**Searching crystals of space group Imm2 that contain phosphorus for a wanted band gap**

The task here is to pick out, from 13 crystals of space group Imm2 that contain phosphorus, one with a band gap of 0.572 eV to within 0.070 eV. The band gap is calculated one crystal after another, using r2SCAN in VASP 6.6.1. All structures come from an earlier relaxation with PBE. Each candidate's mean atomic mass is already available. The list:

```
candidate    mean atomic mass (u)
Ga7Sb4P3                       76
TaVAsP                         84
Ga2InAsP2                      65
AlIn2AsP2                      66
In7Sb4P3                       99
GaIn2As2P                      80
Nb3AsP2                        69
AlGaInP3                       51
Ga2In3As2P3                    73
GaIn2P3                        65
Al6InAs6P                      54
TaNbAsP                        95
Al3Ga2As3P2                    51
```

Guide for the choice: in earlier results for crystals of space group Imm2 that contain phosphorus, those with a higher mean atomic mass mostly have a smaller band gap.

GaIn2P3 goes first and comes out at 1.103 eV.

Too high. Going to a higher mean atomic mass, I picked Ga7Sb4P3 (76 u), which gives 0.296 eV.

The last two results, joined by a straight line, point to a mean atomic mass of about 72 u. Among the candidates left, Ga2In3As2P3 is nearest, with 73 u, and gives 0.568 eV.

That matches the target of 0.572 eV, and the search is done after three runs.